We want to find the pressure that brings the density of Lu3YNi4Sb4 (P-43m) to 9.8 g/cm³, give or take 0.1 g/cm³, using MACE-MPA-0 in MACE 0.3.16. Runs can be done at 0, 3, 6, 9 and 12 GPa, but not at any setting in between or beyond.

A first calculation at 0 GPa yields 8.9 g/cm³. Physics helps here: pressure raises the density. As the current value is too low, we move to 6 GPa. The result is 9.4 g/cm³.

A linear estimate from the last two runs points to about 10.8 GPa. We use 12 GPa, the nearest setting we can run, and obtain 9.8 g/cm³. The run at 12 GPa gives 9.8 g/cm³, which meets the target, so we stop after three runs.